The goal is a minimum direct gap of 1.445 eV for Sc2AlInN4 (P2/m), with a tolerance of 0.005 eV. We vary the biaxial strain in the (001) plane and calculate each case with LDA in Quantum ESPRESSO. Runs can only be made at -1.5, -1, -0.5 and 0 %.

At -0.5 %, the starting point, the value comes out as 1.412 eV.

Too low. Since one run gives no direction, the next run is at -1 %, and it yields 1.378 eV.

A straight line through the last two runs reaches the target at about -0.01 %. The nearest available setting is 0 %, which gives 1.442 eV.

We are now within the tolerance, and the search is complete.

Here are all the runs from this text, set out in order. The first row is the first run made.

| strain (%) | minimum direct gap (eV) |
|---|---|
| -0.5 | 1.412 |
| -1 | 1.378 |
| 0 | 1.442 |